This search concerns Li2CdSiO4 (C2/m). We want its electron affinity to come to 0.97 eV, within 0.01 eV, by choosing the thickness of a film with (100) faces. Each setting is calculated with PBE+D3 in VASP 6.6.1. The structures used here come from an earlier relaxation with PBEsol. The runs are limited to 4.8, 9.6, 14.4 and 19.2 Å.

At 19.2 Å, the first run gives 0.93 eV.
The first run was made at an extreme setting. Its result was too low. That leaves only the settings on one side. The next choice is 14.4 Å, which gives 0.94 eV.
The direction was right, but the step was too small. The next run is at 4.8 Å. The result is 1.10 eV.
The target lies between the results at 4.8 Å and 14.4 Å. So the next run is at 9.6 Å, between the two. It gives 0.97 eV.
The result agrees with 0.97 eV within the tolerance. The search ends after four runs.